At which thickness of a film with (11-20) faces does AlAs (wurtzite) have an ionisation energy of 5.37 eV? Tolerance 0.01 eV. Runs use PBEsol in CP2K. Relaxation was done separately, with r2SCAN. Settings are limited to 6, 10, 14 and 18 Å. Other values cannot be run.

First calculation at 18 Å gives 5.17 eV. The first run used the setting at one end of the range. Its value was too low. Only settings on one side are left, so 14 Å is next. It gives 5.23 eV. Good direction. Not enough. Tried 10 Å: 5.33 eV. Step helped, but too small. Continued to 6 Å. Value: 5.37 eV. That is within the tolerance. We stop here.